**Finding the strain along [0001] under uniaxial stress that gives PbClF (P6_3/mmc) a chosen volume per atom**

I tried to determine the strain along [0001] under uniaxial stress at which PbClF (P6_3/mmc) reaches a volume per atom of 22.09 Å³, allowing a deviation of 0.01 Å³. All runs were done with PBE in Quantum ESPRESSO 7.5. Runs were possible only at -1, -0.5, 0, +0.5 and +1 %, so I had to choose from these values.

At 0 %, where I began, the value came out as 21.94 Å³.

The value so far was too low. Since stretching a crystal usually gives it more volume, I moved to +1 %, which gave 22.09 Å³. The result is within the tolerance, which ended the search after two runs.